Which of 10 crystals of space group Cm that contain phosphorus has a bulk modulus of 62.10 GPa, within 1.00 GPa? The bulk modulus is calculated with PET-OMAD-S in UPET, one candidate at a time.

Earlier calculations provide the formation energy for every candidate, as listed in the table.

```
candidate      formation energy (eV/atom)
In6SbP5                           -0.1598
Al3Ga2As2P3                       -0.4496
Al3Ga3Sb2As3P                     -0.2926
GaIn4Sb2P3                        -0.1330
In3SbAsP                          -0.1411
Al3SbAsP                          -0.3345
Ga5In2Sb5P2                       -0.1278
GaIn4Sb3AsP                       -0.1230
Ga3SbAsP                          -0.2551
Al2PN                             -0.7543
```

Since earlier results for crystals of space group Cm that contain phosphorus show that those with a higher formation energy mostly have a lower bulk modulus, the formation energy of each candidate offered a guide to where its bulk modulus would lie.

The search starts with Al2PN, which gives a bulk modulus of 111.44 GPa. The result is too high. Turning to a higher formation energy, the next candidate is Ga3SbAsP (-0.2551 eV/atom), which gives 61.43 GPa. The search ends here, as this crystal is the one that was looked for.